**Choosing among crystals that contain bromine by their effective hole masses**

We search 9 crystals that contain bromine for an effective hole mass of 0.99 mₑ, allowing 0.03 mₑ. The candidates are calculated one after another with LAK, using VASP. All crystal structures had first been relaxed with r2SCAN, and the calculations start from these. Earlier calculations give the minimum direct gap of each candidate, as listed in the table below.

```
candidate,structure,minimum direct gap (eV)
Cs2RbAsBr6,Fm-3m,3.23
Na2AgSbBr6,Fm-3m,2.39
Cs2AgSbBr6,Fm-3m,2.40
Rb2AgSbBr6,Fm-3m,2.39
Li2AgSbBr6,Fm-3m,2.39
K2AgSbBr6,Fm-3m,2.39
LiBrO3,R3m,4.31
NaBrO3,R3m,4.03
Pb2CBr2O3,P4/mbm,3.47
```

For crystals that contain bromine, earlier results show that minimum direct gap and effective hole mass mostly rise together: a larger minimum direct gap usually means a larger effective hole mass. The choice follows from this. For the first candidate, Li2AgSbBr6, the calculation gives 0.32 mₑ. To bring the value up, we pick a crystal whose minimum direct gap is larger: Pb2CBr2O3, at 3.47 eV. The result is 0.91 mₑ. Too low. A larger minimum direct gap should help, so the next candidate is NaBrO3, with a minimum direct gap of 4.03 eV. It gives 0.98 mₑ. No further crystals need to be checked, since this one is within the tolerance of the target.